**Finding the share of O replaced by N that gives Zr3TiO8 (P-43m) a chosen lattice parameter a**

We look for the share of O replaced by N that brings the lattice parameter a of Zr3TiO8 (P-43m) to 5.078 Å within 0.001 Å, using r2SCAN in the unnamed code. Runs are possible at 0, 3.12, 6.25 and 12.5 %, and at no other setting.

The search begins at 12.5 %, which gives 5.099 Å.
We start at the end of the available settings, and the value comes out too high. The remaining settings all lie on one side, so we take 6.25 % next and find 5.090 Å.
The direction is right, the step too small. At 3.12 %, further on, we obtain 5.083 Å.
The last two runs, joined by a straight line, reach the target near 0.9 %. The run at 0 %, the nearest setting, returns 5.078 Å.
With this run the target 5.078 Å is met within the tolerance. The search is complete after four runs.